Sought: the biaxial strain in the (001) plane that gives SiGeC (Imm2) a volume per atom of 14.477 Å³, within 0.030 Å³. All runs were made with PBEsol in VASP. No settings other than -2, -1, 0, +1 and +2 % were considered in the calculations.

The search is started at −1 %, where 13.991 Å³ is obtained. The next run used 0 %, which gave 14.137 Å³. This setting was chosen on the side indicated by physics, since stretching a crystal usually gives it more volume and the preceding value was too low. The last two runs, joined by a straight line, place the target at about +2.3 %. At +2 %, the nearest setting available, 14.471 Å³ is obtained. The target 14.477 Å³ is thereby reached within the tolerance, and no further runs were made.